This section searches 8 crystals that contain germanium for a density of 13.2 g/cm³, with a tolerance of 0.2 g/cm³. The density is calculated for each candidate in turn, with SevenNet-l3i5 in SevenNet 0.13.0. The mean atomic mass of each candidate is already known and is listed below:

```
candidate          mean atomic mass (u)
GeFe2O4 (spinel)                     35
CoPtSi2Ge2 (R-3m)                    76
PdPtGe (P-62m)                      125
VNi2PdGe2 (P4mm)                     70
MnCoGe (P6_3/mmc)                    62
NiPd2PtGe4 (Pm)                      95
HfGeN2O (Cc)                         59
Si3GeC2 (Cmc2_1)                     30
```

Earlier results for crystals that contain germanium show that those with a higher mean atomic mass mostly have a higher density. This guides the choice of the next candidate.

First, CoPtSi2Ge2 is calculated. Its density is 8.2 g/cm³.

The value falls short of the target. Next is PdPtGe, which has a higher mean atomic mass (125 u), and it gives 13.1 g/cm³.

This crystal is the one that was looked for, so the search ends after two runs.